Share of Ti replaced by Hf as a means of setting the mean nearest-neighbour distance of TiB2 (P6/mmm)

Calculations with PET-OMAD-S, run in UPET, are used to locate the share of Ti replaced by Hf at which the mean nearest-neighbour distance of TiB2 (P6/mmm) comes to 1.963 Å, with a tolerance of 0.005 Å. Calculations are available at 0, 33.3, 66.7 and 100 % and at no other settings.

We begin at 100 %, where the calculation yields 2.037 Å. Too high a value from the first run, made at the end of the available range, leaves only one direction open. The next run therefore uses 33.3 % and gives 1.973 Å. Still short of the target after a step in the correct direction, the search continues at 0 %, which gives 1.949 Å. Between 0 % and 33.3 %, two adjacent settings, the target of 1.963 Å is passed, but both results miss it by more than the tolerance. Of these, 33.3 % comes nearest, at 1.973 Å. Linear interpolation places the target at about 19 %.